# A target transverse speed of sound among crystals of space group P-4m2

Which of 9 crystals of space group P-4m2 has a transverse speed of sound of 4.747 km/s, within 0.100 km/s? To find out, we run PET-MAD-S 1.6 calculations in UPET, one candidate per run.

We can write down the volume per atom for each candidate, since earlier calculations already give it:

\begin{tabular}{lr}
\hline
candidate & volume per atom (Å³) \\
\hline
Si3Sn & 23.48 \\
MgZnCd2Te4 & 33.03 \\
GeSn2Pb & 33.63 \\
GaBP2 & 15.58 \\
TiSiC2 & 11.68 \\
Hg6Te5S & 33.84 \\
Nb5VSn2 & 18.14 \\
Zn6Te5S & 26.90 \\
Cd6Te5S & 33.39 \\
\hline
\end{tabular}

So for crystals of space group P-4m2, earlier results say the volume per atom and the transverse speed of sound mostly move in opposite directions. A larger volume per atom tends to mean a lower transverse speed of sound, and we pick on that basis. The search opens with Nb5VSn2, with a transverse speed of sound of 2.475 km/s. This undershoots. The search turns to TiSiC2, whose volume per atom is smaller at 11.68 Å³. The result is 4.801 km/s. Here we have it: this crystal is the one we wanted.